**Among crystals that contain lutetium, a crystal with the right Fermi velocity**

Among 11 crystals that contain lutetium, the search looks for one whose Fermi velocity comes to 7.3 ×10⁵ m/s, give or take 0.2 ×10⁵ m/s, calculating candidates one by one with PBEsol in SIESTA. Earlier calculations already provide the volume per atom of each candidate, listed in the table below.

| candidate | structure | volume per atom (Å³) |
|---|---|---|
| LuBr2 | fluorite | 26.03 |
| LuAu2 | I4/mmm | 19.14 |
| LuB2 | P6/mmm | 10.87 |
| BaLu2Hf | P-6m2 | 29.08 |
| LiLu2Pt | Heusler | 19.49 |
| BaLu2Zr | P-6m2 | 29.67 |
| BaLu2Ta | P-6m2 | 27.10 |
| LuMg | CsCl type | 24.66 |
| Lu2C | R-3m | 19.88 |
| LuScPCl | R3m | 19.73 |
| LuH2 | fluorite | 10.15 |

In earlier calculations on crystals that contain lutetium, a larger volume per atom has mostly been accompanied by a lower Fermi velocity, which gives the search a sensible direction.

1. To start with, BaLu2Hf is calculated and gives 2.9 ×10⁵ m/s.
2. The value lies below the target. A smaller volume per atom is needed, and LuH2, with 10.15 Å³, gives 7.3 ×10⁵ m/s.

This result is close enough to the target of 7.3 ×10⁵ m/s, which makes this crystal the one sought.